The target is a density of states near the Fermi level of 0.262 states/eV per atom, within 0.050 states/eV per atom. There are 12 crystals of space group P-6m2 to choose from. Candidates are calculated one by one, using WC in Quantum ESPRESSO 7.5. Before these calculations, the structures were relaxed. The method for that step was PBE.

The table below shows the known mean atomic mass of each candidate.

| candidate | mean atomic mass (u) |
|---|---|
| TaNbN2 | 75 |
| Co3Ru | 69 |
| MgCuO2 | 30 |
| Cr6CoCu | 54 |
| CoCuAg2 | 85 |
| Li2NCl | 16 |
| Cr4AlGaC2 | 41 |
| Na2NCl | 24 |
| V6CoCu | 54 |
| Na6CS | 23 |
| FeCo3 | 58 |
| K2NCl | 32 |

For crystals of space group P-6m2, earlier results link two properties. When the mean atomic mass is higher, the density of states near the Fermi level is mostly higher. The search follows this trend.

1. Li2NCl is calculated first. The result is 0.152 states/eV per atom.
2. The result is below the target. A crystal with a higher mean atomic mass is needed. Na2NCl has a mean atomic mass of 24 u, and it gives 0.271 states/eV per atom.

The search ends here. This crystal is the one sought.